# Search among films that contain titanium for a target density of states near the Fermi level

We set out to find which of 11 films that contain titanium has a density of states near the Fermi level of 1.405 states/eV per atom, within 0.020 states/eV per atom, calculating the density of states near the Fermi level with PBE in CP2K 2026.2 for one candidate at a time.

Earlier calculations have already given the mean nearest-neighbour distance for every candidate, and these values are collected in the following table.

| candidate | crystal structure | film | mean nearest-neighbour distance (Å) |
|---|---|---|---|
| TiW2(001) | Fmmm | 6.7 Å | 2.7098 |
| TiAl2(010) | Cmmm | 12.1 Å | 2.7287 |
| Ti2NbCN2(001) | Immm | 18.3 Å | 2.1211 |
| TiWO4(100) | Cmmm | 13.3 Å | 1.9219 |
| Ti2Al3Si(001) | – | 12 Å, Si at the surface | 2.7243 |
| HfTiSi2(100) | Pmn2_1 | 5.5 Å | 2.4952 |
| HfTiN2(110) | P4/mmm | 10.9 Å | 2.1513 |
| TiTaSi2(100) | Cmmm | 10.7 Å | 2.5746 |
| TiIrSi2(010) | P2_1/m | 4.0 Å | 2.5145 |
| Ti2Zn(001) | I4/mmm | 10.7 Å | 2.7434 |
| HfTi2N3(001) | Immm | 18.3 Å | 2.1285 |

The selection was guided by the trend seen earlier for films that contain titanium, in which a larger mean nearest-neighbour distance mostly comes with a higher density of states near the Fermi level.

For TiWO4(100), the first candidate, the density of states near the Fermi level turned out to be 0.530 states/eV per atom. Since the value lay below the target, the next candidate was Ti2Zn(001), which has a larger mean nearest-neighbour distance of 2.7434 Å, and its calculation returned 1.391 states/eV per atom. That matches the target of 1.405 states/eV per atom, and the search was complete.